This part searches for a value of the biaxial strain in the (010) plane that brings the mean nearest-neighbour distance of TiSi (Cmmm) to 2.59 Å. Results within 0.01 Å count as a match. The method is PBEsol, and the program is Quantum ESPRESSO 7.5. We were limited to runs at -1, -0.5, 0, +0.5 and +1 %.

The first calculation is at 0 %. The result is 2.62 Å. So far the result is too high. Since stretching a crystal usually moves its atoms apart, the next setting should be −0.5 %. The run with −0.5 % gives 2.61 Å. I drew a straight line through the last two results. It meets the target at about −1.50 %. The nearest setting is −1 %, which gives 2.59 Å. This value is close enough to 2.59 Å. No further runs are needed.